The task: find the biaxial strain in the (100) plane at which HfNbSn2S8 (Cm) has a density of 4.951 g/cm³, to within 0.007 g/cm³. We compute with PBE+D3(BJ) in VASP 6.6.1. The set of possible settings consists of -1, -0.5, 0, +0.5 and +1 % and nothing in between.

The first run, at +1 %, gives 4.813 g/cm³. We know that stretching a crystal usually lowers its density. With the current value too low, this points to +0.5 %, which yields 4.845 g/cm³. The linear estimate from the last two runs points to about −1.16 %. We run at −1 %, the closest available setting, and obtain 4.946 g/cm³. The result meets the target 4.951 g/cm³ within the tolerance, and we stop here after three runs.